Screening crystals of space group Pmc2_1 for a target density

Among 11 crystals of space group Pmc2_1, a crystal with a density of 7.888 g/cm³, within 0.300 g/cm³, was sought. Candidates were calculated one after another with HSE06 in the unnamed plane-wave code.

The following table lists the known mean atomic mass of each candidate.

| candidate | mean atomic mass (u) |
|---|---|
| PdIrGe2 | 111.0 |
| NiPdSi2 | 55.3 |
| Al4RuOs | 66.5 |
| NiPdGe2 | 77.6 |
| NiIrGe2 | 99.0 |
| CoNiGe2 | 65.7 |
| CoPtSi2 | 77.5 |
| PdPtSi2 | 89.4 |
| NiPtGe2 | 99.8 |
| Zn2SO | 44.7 |
| ZrTiO4 | 33.8 |

Among crystals of space group Pmc2_1, earlier results had shown that a higher mean atomic mass was mostly accompanied by a higher density. I used this to choose the next candidate. The first candidate was NiPdGe2, whose density came out as 8.837 g/cm³. The result was too high. A candidate with a lower mean atomic mass was therefore chosen, Al4RuOs at 66.5 u, and it gave 8.000 g/cm³. It was thus the crystal the search had aimed at, and no further candidates were examined.